# Dependence of the band gap of Ga2AsP (R3m) on biaxial strain in the (0001) plane, with a search for a set value

At which biaxial strain in the (0001) plane the band gap of Ga2AsP (R3m) reaches 0.439 eV, within 0.010 eV, is determined below by a series of PBE calculations in VASP. The available runs are restricted to the settings 0, +0.75, +1.5 and +2.25 %.

The search starts at +1.5 %, where the result is 0.558 eV. The result lies above the target. To establish the direction, a second calculation is carried out at +0.75 %, which yields 0.650 eV. From the last two runs, a linear estimate puts the target at approximately +2.47 %. The next run is therefore at +2.25 %, the nearest setting available, and gives 0.440 eV. This lies within the tolerance, and the search is complete after three runs.